**Screening crystals of three elements for a target electronic permittivity**

To find which of 12 crystals of three elements reaches an electronic permittivity of 22.2, to within 0.6, the candidates go through PBEsol calculations in VASP one at a time.

Earlier calculations supply one number per candidate, the band gap:

```
candidate         structure  band gap (eV)
NbRuAs         half-Heusler            0.3
Sr2SnO4                Cmce            3.0
CsTlF2               P4/mmm            2.9
Sr3PbTe4              Pm-3m            1.3
TiCoP          half-Heusler            1.4
Ba2OsH6               Fm-3m            1.9
Al2InN3                Immm            2.5
SrSi6N8                Imm2            3.1
GaAl3N4                  Pm            3.4
CsSrBr3    cubic perovskite            4.2
ZnSiO3                 R-3c            2.4
Cu2SiO3              Cmc2_1            1.3
```

A pattern from earlier results for crystals of three elements helps here: those whose band gap is larger mostly have an electronic permittivity that is lower. First up is ZnSiO3, which gives 3.9. The value falls short, which calls for a smaller band gap. Next comes Sr3PbTe4, with 1.3 eV, and it yields 9.2. Since the result is too low, the search turns to NbRuAs, whose band gap is smaller at 0.3 eV. Its result is 22.3. That matches the target of 22.2 within the tolerance, so the search ends with this crystal.